The task is to find a crystal with a maximum zone-centre phonon frequency without LO shift of 152 cm⁻¹, within 6 cm⁻¹, among 12 crystals of the WC type. Calculations run one by one with MACE-MPA-0 in MACE.

Candidates and their known mean atomic mass:

```
candidate  mean atomic mass (u)
ErLu                        171
TmSc                        107
CoPd                         83
TaP                         106
NiPd                         83
WC                           98
YTe                         108
MnNi                         57
NbCu                         78
AlAg                         67
NbRu                         97
AgSn                        113
```

The search relies on earlier results for crystals of the WC type. In these, the maximum zone-centre phonon frequency without LO shift is mostly lower where the mean atomic mass is higher. Starting candidate: NiPd, with 248 cm⁻¹. That is too high. Next comes a crystal with a higher mean atomic mass: TaP, at 106 u. It gives 219 cm⁻¹. Drawing a straight line through the last two results gives a mean atomic mass of about 159 u. ErLu, at 171 u, is the nearest candidate left. Its result is 94 cm⁻¹. The result is below the target. AgSn has a lower mean atomic mass (113 u) and is tried next. It gives 117 cm⁻¹. That is too low. Next comes a crystal with a lower mean atomic mass: TmSc, at 107 u. It gives 149 cm⁻¹. This is the crystal that was looked for. The search ends here.